The question addressed here is at which biaxial strain in the (0001) plane the volume per atom of ZnS (P6_3mc) reaches 18.745 Å³, within 0.050 Å³. It is answered by PBEsol calculations in VASP. Calculations can be carried out only at -2, -1, 0, +1 and +2 %.

Starting at 0 %, the calculation returns 19.233 Å³. The current value is too high. It is known that stretching a crystal usually gives it more volume. The search therefore moves to −1 %, which yields 18.979 Å³. From a linear estimate based on the last two runs, the target lies at about −1.9 %. The next run is therefore made at −2 %, the nearest available setting, and gives 18.719 Å³. The target, 18.745 Å³, is thus reached within the tolerance after three runs.